Biaxial strain in the (100) plane as a means of setting the volume per atom of Pb4TeSeS2 (Pm)

At which biaxial strain in the (100) plane does the volume per atom of Pb4TeSeS2 (Pm) come to 30.338 Å³, within 0.030 Å³? This question is addressed by rev-vdW-DF2 calculations performed with Quantum ESPRESSO. The search is restricted to the discrete settings 0, +0.75, +1.5 and +2.25 %.

At +1.5 %, the first run returns 30.089 Å³. The result to date is too low. It is established that stretching a crystal usually gives it more volume, so the search continues with +2.25 %, for which a value of 30.321 Å³ is obtained. As this matches 30.338 Å³ within the tolerance, the procedure is complete after two runs.